The question is at which biaxial strain in the (001) plane the volume per atom of Al2Ga4AsP5 (Cm) reaches 20.876 Å³, within 0.050 Å³. We answer it with PBEsol calculations in VASP 6.6.1. For this question, the choice is limited to -2, -1, 0, +1 and +2 %, since those are the only settings at which runs are possible.

Run 1 is at 0 % and yields 20.610 Å³. The current value is too low, and stretching a crystal usually gives it more volume. This points to +2 % as the next setting. The run gives 21.115 Å³. A straight line through the last two runs reaches the target at about +1.1 %. The nearest available setting is +1 %, which gives 20.863 Å³. Done after three runs: the setting +1 % gives 20.863 Å³, within tolerance.